Which pressure gives TiSnN2 (R-3m) a volume per atom of 10.955 Å³, to within 0.040 Å³? We find out by calculating with LDA in VASP. We can only run calculations at 0, 5, 10 and 15 GPa, so those are the settings we have to work with.

We begin with 0 GPa, which gives 11.769 Å³. Right now we are too high. Here the physics helps: pressure lowers the volume per atom. That points us to 5 GPa, which gives 11.463 Å³.

If we draw a straight line through the last two points, it reaches the target near 13.3 GPa. We run the closest available setting, 15 GPa, and get 10.947 Å³. This one lands close enough to 10.955 Å³, inside the tolerance, and the search ends.

The table below lists every run from above, in the order we ran them.

| pressure (GPa) | volume per atom (Å³) |
|---|---|
| 0 | 11.769 |
| 5 | 11.463 |
| 15 | 10.947 |